### The biaxial strain in the (100) plane at which B2AsN (P-4m2) reaches a set mean nearest-neighbour distance

At which biaxial strain in the (100) plane does the mean nearest-neighbour distance of B2AsN (P-4m2) come to 1.774 Å, within 0.003 Å? The search answers this with revTPSS calculations in VASP. Calculations are available only at -1, 0, +1 and +2 %.

The first run is at +2 %. It gives 1.793 Å. A result that is too high calls for a change of setting. The change is chosen because stretching a crystal usually moves its atoms apart. 0 % is taken next. It yields 1.780 Å.

By a straight line through the last two results, the target lies at about −0.9 %. Of the available settings, −1 % is nearest. It yields 1.767 Å. −1 % and 0 % are neighbouring settings. The target of 1.774 Å lies between their results. Neither result is within the tolerance. The closer one is 0 %, with 1.780 Å. A straight line between the two results reaches the target at about −0.5 %.